At which pressure does the band gap of In2PI (R3m) reach 0.693 eV, within 0.020 eV? We answer this with PBE+D3(BJ) calculations in GPAW 26.7.0. The accessible settings are restricted to 0, 0.5, 1 and 2 GPa.

A first calculation at 0 GPa yields 0.884 eV. The first run, at an extreme setting, gave a value too high, so only settings on one side remain. 1 GPa is next and gives 0.682 eV. This is within tolerance, and the search ends.